## Target volume per atom in crystals of space group P-43m

The task is to find, among 16 crystals of space group P-43m, one with a volume per atom of 27.66 Å³, within 0.70 Å³. Candidates are calculated one by one with LDA in CP2K.

The table lists the mean atomic mass of each candidate, which is already known:

| candidate | mean atomic mass (u) |
|---|---|
| CdHg3Se4 | 128.8 |
| Ga4SbP3 | 61.7 |
| GaSb3N4 | 61.4 |
| Hg4Te3S | 152.2 |
| B4SbAs3 | 48.7 |
| Zr3TiNi4Ge4 | 70.6 |
| Si5Ge3 | 44.8 |
| Si3C5 | 18.0 |
| ScAl3N4 | 22.7 |
| In4As3P | 89.4 |
| AlCuF4 | 27.8 |
| Sc3GaN4 | 32.6 |
| In3BN4 | 51.4 |
| Si5C3 | 22.1 |
| AlB3As4 | 44.9 |
| Si5Sn3 | 62.1 |

Earlier work on crystals of space group P-43m links mean atomic mass to volume per atom. A higher mean atomic mass mostly comes with a larger volume per atom. The choice of candidates follows this.

1. The search begins with GaSb3N4. The result is 16.49 Å³.
2. Too low. Next comes CdHg3Se4, whose mean atomic mass is higher at 128.8 u. Its result is 27.99 Å³.

Its result meets the target of 27.66 Å³. This crystal is the answer.